Among 12 crystals that contain strontium, a crystal with a minimum direct gap of 3.7 eV is sought, within a tolerance of 0.1 eV. Each candidate is calculated in turn, with WC in GPAW. Structural relaxation was carried out separately, with r2SCAN, before the present calculations.

As a guide, the mean atomic mass of each candidate is tabulated below.

\begin{tabular}{lrr}
\hline
candidate & structure & mean atomic mass (u) \\
\hline
SrMg2AsP & P4mm & 48.43 \\
SrZn2As2 & P-3m1 & 73.64 \\
BaSrHf2O6 & P4/mmm & 67.79 \\
Sr6GeO8 & Fm-3m & 48.42 \\
SrCaGaSbO6 & I-4 & 41.52 \\
Sr2TiSnO6 & I4/m & 43.78 \\
BaSrZr2O6 & P4/mmm & 50.34 \\
SrCaZr2O6 & I-42m & 40.61 \\
SrCdSn2P4 & I-4 & 70.17 \\
Sr2TiSnO6 & P4/mmm & 43.78 \\
SrMg2Bi2 & P-3m1 & 110.84 \\
SrF2 & fluorite & 41.87 \\
\hline
\end{tabular}

For crystals that contain strontium, previous results indicate that the minimum direct gap is mostly smaller when the mean atomic mass is higher. This is used to order the candidates.

The first calculation, for SrCaGaSbO6, yielded 1.9 eV. Too low. Following the rule of thumb, SrCaZr2O6 was chosen next for its lower mean atomic mass of 40.61 u, and it gave 3.7 eV. This identifies the crystal in question, and no further candidates were examined.